## Screening crystals of space group P-4m2 for a target Debye temperature

This search examines 10 crystals of space group P-4m2 for a Debye temperature of 434 K, with a tolerance of 10 K. Each candidate is calculated individually with r2SCAN, using the unnamed plane-wave code.

Earlier calculations provide the volume per atom for every candidate, as given in the following table.

| candidate | volume per atom (Å³) |
|---|---|
| TaSiC2 | 12.34 |
| SiGe2Sn | 24.77 |
| Cu2BrCl | 20.86 |
| GaInP2 | 22.90 |
| ZnCdO2 | 13.86 |
| GaInAs2 | 25.53 |
| GaInSb2 | 31.96 |
| AlGa3Sb4 | 28.99 |
| GaInN2 | 13.37 |
| Al2PN | 14.80 |

Earlier results for crystals of space group P-4m2 show that those with a larger volume per atom mostly have a lower Debye temperature. This guides the choice of candidates. The first calculation, for SiGe2Sn, gives 349 K. The value is below the target. A smaller volume per atom is therefore sought, and Cu2BrCl (20.86 Å³) is calculated next, giving 182 K. Contrary to expectation, the result for Cu2BrCl moves away from the target. Since the volume per atom does not account for everything, the search is continued. As the result falls short of the target, the next candidate should have a smaller volume per atom. TaSiC2, at 12.34 Å³, is chosen and yields 431 K. The search among the crystals is therefore complete, with this crystal meeting the target of 434 K.